The shear strain between [001] and [110] needed for a given mean nearest-neighbour distance of ZnS (zinc blende)

The aim is to find the shear strain between [001] and [110] that brings the mean nearest-neighbour distance of ZnS (zinc blende) to 2.3133 Å, to within 0.0009 Å. Each run is a calculation with PET-OMAD-S in UPET. Calculations are available only at 0, +2.25, +4.5 and +6.75 %.

The first run, at +6.75 %, gives 2.3025 Å. At the first setting, which lies at the edge of the range, the value was too low. The search continues on the only side left, with +2.25 %, and the result is 2.3138 Å.

This meets the target of 2.3133 Å within the tolerance, which ends the search. By interpolation between the runs, the setting for exactly 2.3133 Å is about +2.45 %.